At which share of Mo replaced by V does the volume per atom of Mo (bcc) come to 13.5 Å³, within 0.1 Å³? Calculations with PBEsol, run in VASP, are used to answer this. Only the settings 0, 25, 50, 75 and 100 % can be used for runs.

The first run is made at 50 %. Result: 14.0 Å³. This lies above the target. For a second point, the run at 100 % gives 13.0 Å³.

The last two runs, joined by a straight line, point to about 75 %. At 75 %, the nearest available, 13.5 Å³ is obtained. This result lies within the tolerance, so no further runs are needed. Total: three runs.